My aim in this section is to find the biaxial strain in its plane at which HgSiSeC (single layer) attains a mean nearest-neighbour distance of 2.118 Å, to within 0.003 Å. The calculations were done with PET-OMAD-S, using UPET. The available data are limited to the settings 0, +1.5, +3 and +6 %.

At +1.5 %, the starting point, the result is 2.078 Å. The search has so far produced a value that is too low. As stretching a crystal usually moves its atoms apart, the setting to try next is +6 %. Its result is 2.117 Å. With this result inside the tolerance, no further runs are needed. The search took two runs.